Selection of a crystal by defect formation energy from point defects in crystals that contain nitrogen

Which of 13 point defects in crystals that contain nitrogen has a defect formation energy of 1.643 eV, within 0.400 eV, is determined with PBEsol in VASP, the defect formation energy being calculated for one candidate at a time. For each candidate, the outward shift of the neighbours from earlier calculations is shown in the table.

```
candidate    crystal structure                                              defect  mean outward shift of neighbours (Å)
WMo3N4                   P-6m2  N vacancy (next to 3 Mo and 3 W), cell of 31 atoms                                -0.015
YSc3InN5                    Cm          Sc vacancy (site 1 of 3), cell of 29 atoms                                 0.183
AlGa2AsN2                 P3m1                        As vacancy, cell of 23 atoms                                -0.337
Sc3GaIn3N7                 R3m          In vacancy (site 1 of 3), cell of 41 atoms                                 0.139
V3Ga3N8                     Pm           V vacancy (site 1 of 3), cell of 27 atoms                                 0.383
Zn4Si3GeN8                  P1           N vacancy (site 2 of 8), cell of 31 atoms                                -0.068
HfMoCN                     P-6   Mo-on-Hf antisite (3-fold site), cell of 36 atoms                                -0.102
Zr3Hf3Al2N2               Amm2  Hf-on-Zr antisite (14-fold site), cell of 30 atoms                                -0.021
Al3Ga2In3N8               P3m1   Al-on-Ga antisite (site 2 of 2), cell of 48 atoms                                -0.046
Al2Ga3InN6                P3m1    In-on-N antisite (site 1 of 6), cell of 36 atoms                                 0.442
Mg2SiSnN4                  I-4                        Si vacancy, cell of 39 atoms                                 0.403
Si3Ge2SnN8                  Pm           N vacancy (site 1 of 8), cell of 27 atoms                                -0.086
Si3Ge3N8                  R-3m                        Si vacancy, cell of 27 atoms                                 0.161
```

For point defects in crystals that contain nitrogen, a larger outward shift of the neighbours has mostly been found together with a higher defect formation energy. The next candidate is chosen on this basis. The first candidate is the V vacancy in V3Ga3N8, for which a defect formation energy of 8.091 eV is obtained. Too high a value is obtained, so the search moves to a smaller outward shift of the neighbours. For the N vacancy in WMo3N4, with -0.015 Å, the result is 1.887 eV. The target value of 1.643 eV is reached with this crystal, after two runs in total.